A search of crystals of space group F-43m for a given density

This experiment searches 16 crystals of space group F-43m for a density of 15.0 g/cm³, allowing 0.5 g/cm³ either way. Each candidate is calculated separately with PBE, using the unnamed code.

The mean atomic mass of each candidate is already known and is listed below.

| candidate | mean atomic mass (u) |
|---|---|
| BaNaTiBiO6 | 51.3 |
| MgZrTlAg | 106.9 |
| AlNiCu2 | 53.2 |
| MgTiTlAg | 96.1 |
| CsLiCrO4 | 36.5 |
| InNiCu2 | 75.2 |
| AgAu2Pd | 152.1 |
| Ag8S3O | 81.3 |
| Cr4AlCuS8 | 39.6 |
| MgHfTlAg | 128.8 |
| FeCoPt2 | 126.2 |
| AlCo4SiO8 | 29.9 |
| Mn2FeCo | 56.2 |
| BaSrZrHfO6 | 59.1 |
| BaLaAgTeO6 | 60.8 |
| SrLiTiH6 | 16.5 |

Earlier results for crystals of space group F-43m show that those with a higher mean atomic mass mostly have a higher density. This guides the choice of the next candidate.

1. The first run is for Mn2FeCo and gives 8.2 g/cm³.
2. The result lies below the target, which points to a higher mean atomic mass. The next candidate is MgHfTlAg, with 128.8 u, and it gives 10.2 g/cm³.
3. The value is too low. We move to a higher mean atomic mass and take AgAu2Pd (152.1 u), which gives 14.6 g/cm³.

AgAu2Pd is the crystal sought, with a value of 14.6 g/cm³ against a target of 15.0 g/cm³, found after three runs.